### Solution: picking one of the crystals that contain cadmium with a set minimum direct gap

Using PBE+D3 in GPAW 26.7.0, candidates among 11 crystals that contain cadmium are calculated one by one until one has a minimum direct gap within 0.1 eV of 2.1 eV. The crystal structures were relaxed beforehand with another method, PBEsol.

Each candidate's mean atomic mass is listed here:

```
candidate,mean atomic mass (u)
Zn2Cd2SeS3 (P3m1),66.34
CdAs (Pbca),93.67
CaCdC2O6 (R-3),27.25
MgCd2S3 (Immm),57.55
Cd4SeS3 (Pm),78.10
Cd4SeS3 (P3m1),78.10
MgCdF4 (Cmmm),35.45
CdTe (zinc blende),120.00
CdSnO3 (R32),55.82
Cd2As2O7 (C2/m),44.24
ZnCd2HgS4 (P3m1),77.38
```

For crystals that contain cadmium, earlier results suggest that a higher mean atomic mass mostly comes with a smaller minimum direct gap. The candidates are picked with this in mind.

The first candidate is CaCdC2O6, with a minimum direct gap of 4.4 eV. Above the target: a higher mean atomic mass is needed, and Zn2Cd2SeS3, at 66.34 u, gives 0.8 eV. Drawing a straight line through the last two results gives a mean atomic mass of about 52.22 u for the target. Next, then, is CdSnO3 (55.82 u), with 0.7 eV. With CdSnO3, the result moved away from the target, which the rule of thumb did not predict. Mean atomic mass is not everything, and the search continues. To bring the value up, MgCdF4 is taken next, since its mean atomic mass is lower (35.45 u). The result is 4.5 eV. A straight line through the last two results puts the target at a mean atomic mass of about 48.32 u. Of the crystals left, Cd2As2O7 comes nearest (44.24 u) and gives 2.1 eV. Match found. The search is complete after five runs.